For HfWO4 (Cmmm), we look for the biaxial strain in the (001) plane that gives a volume per atom of 12.07 Å³ within 0.01 Å³. The volume per atom is calculated with PBE, using SIESTA 5.4.2. Only the following settings can be used in a run: -1.5, -1, -0.5 and 0 %.

Starting at 0 %, the calculation gives 12.22 Å³. The next run uses -0.5 % and gives 12.17 Å³. This choice follows from two facts: the value so far is too high, and stretching a crystal usually gives it more volume. A straight line through the last two runs reaches the target at about -1.50 %. The nearest available setting is -1.5 %, and it gives 12.07 Å³. The result meets the target of 12.07 Å³ within the tolerance. The search stops here.